The question was which of 15 crystals that contain tantalum would reach a formation energy of -0.6051 eV/atom, to within 0.0400 eV/atom. To answer it, the formation energy was calculated for one candidate after another with PET-OMat-S, using UPET.

From earlier calculations, the mean nearest-neighbour distance of every candidate was already known. These values are listed below.

| candidate | structure | mean nearest-neighbour distance (Å) |
|---|---|---|
| Na2TaNbN4 | C2/m | 2.2198 |
| TaGaSe4 | Cmmm | 2.5284 |
| TiTaNbC3 | P-3m1 | 2.2088 |
| Ta2W3 | C2/m | 2.7763 |
| TaInS2 | P-6m2 | 2.5824 |
| Ta2C | CdI2 type | 2.1941 |
| Ti2TaRu3Ge3 | Amm2 | 2.5490 |
| ZrTaV2Si8 | C222 | 2.5441 |
| Zr2TaNbC2N2 | Pm | 2.2424 |
| TaCo2Ni | Pmm2 | 2.4655 |
| TaReMoP3 | Amm2 | 2.4699 |
| Ta2NbN3 | P6_3/mmc | 2.2330 |
| TaCu | CsCl type | 2.6972 |
| Ti2TaSiC4 | P3m1 | 1.9862 |
| Ta2AlCu | Pmmm | 2.7757 |

Since earlier results for crystals that contain tantalum mostly paired a larger mean nearest-neighbour distance with a higher formation energy, this was used to decide which candidate to try.

First, TaGaSe4 was calculated, giving a formation energy of -0.4587 eV/atom. The value was too high. The next candidate therefore had a smaller mean nearest-neighbour distance: TaReMoP3, with 2.4699 Å, which gave -0.5908 eV/atom. This was the crystal that was being looked for, so the search ended.